## Tuning NbSiC2 (P3m1) to a chosen mean nearest-neighbour distance by varying the biaxial strain in the (11-20) plane

Using UPET with PET-OMat-S, we search for the biaxial strain in the (11-20) plane at which NbSiC2 (P3m1) has a mean nearest-neighbour distance of 2.0009 Å, to within 0.0020 Å. Runs can be done at -1.2, 0, +1.2 and +2.4 %, but not at any setting in between or beyond.

The search begins at 0 %, with a result of 1.9801 Å. So far the value is too low. Since stretching a crystal usually moves its atoms apart, the next setting to try is +2.4 %, which gives 2.0020 Å. That is close enough to the target of 2.0009 Å, so the search ends after two runs.